The question addressed here is at which strain along [111] under uniaxial stress the band gap of AlP (zinc blende) equals 1.342 eV to within 0.007 eV. Calculations with LDA in the unnamed code are used to answer it. The available runs are restricted to the settings 0, +1.2, +2.4 and +3.6 %.

The first run, at 0 %, gives 1.420 eV.

Because the initial run was made at the extreme setting and its value was too high, the search could continue in one direction only. At +2.4 % the value is 1.341 eV. The result agrees with the target of 1.342 eV within the tolerance, so no further run is needed.